PBEsol calculations in GPAW are used to find the strain along [1-100] under uniaxial stress at which TaS2 (CdI2 type) has a Fermi velocity of 5.696 ×10⁵ m/s, to within 0.010 ×10⁵ m/s. Structures were relaxed beforehand with PBE+D3(BJ). Calculations can be done at -1, -0.5, 0, +0.5 and +1 % only.

At 0 % the calculation gives 5.579 ×10⁵ m/s. Too low. One run does not show which way to go, so a second run is made at +0.5 %: 5.516 ×10⁵ m/s. From a linear estimate, the target lies at about -0.93 %. Running the nearest setting, -1 %: 5.689 ×10⁵ m/s. That lies close enough to the target of 5.696 ×10⁵ m/s, and the search stops here after three runs.